We ask at which share of Si replaced by Al the density of states near the Fermi level of CoSiGe (P4/nmm) reaches 0.480 states/eV per atom, within 0.010 states/eV per atom. We answer this with r2SCAN calculations in VASP 6.6.1. Calculations are available only at 0, 25, 50, 75 and 100 %.

Our first run uses 50 % and returns 0.543 states/eV per atom. This value is too high. One run does not show the direction, so we try 0 %. It gives 0.383 states/eV per atom. The last two runs define a straight line. This line meets the target at about 30 %. We use 25 %, the nearest available setting, and obtain 0.482 states/eV per atom. This agrees with the target within the tolerance, and the search ends.